At which strain along [0001] under uniaxial stress does the volume per atom of Pd4Pt (R-3m) reach 14.80 Å³, within 0.01 Å³? This is answered by calculations with EAM in LAMMPS. We can perform runs at -1, 0, +1 and +2 %, but at no other settings.

Starting at 0 %, the result is 14.69 Å³.

The present result is too low, and stretching a crystal usually gives it more volume. This points to +1 % as the next setting. There the value comes out at 14.74 Å³.

A straight line through the last two runs reaches the target at about +2.2 %. The nearest available setting is +2 %, which gives 14.80 Å³.

With this the target of 14.80 Å³ is met within the tolerance, and the search is complete.